Which biaxial strain in the (001) plane yields the wanted mean nearest-neighbour distance in SrCd4Ir (Pmma)

At what biaxial strain in the (001) plane does the mean nearest-neighbour distance of SrCd4Ir (Pmma) reach 2.786 Å, within 0.001 Å? Calculations with PBEsol in Quantum ESPRESSO 7.5 answer this. The available settings are -1.5, 0, +1.5 and +3 %. No others can be computed.

We start at 0 % and get 2.780 Å.

The value so far is too low. Since stretching a crystal usually moves its atoms apart, the next setting is +1.5 %. It gives 2.786 Å.

The target is 2.786 Å, and this result lies within the tolerance. We stop here.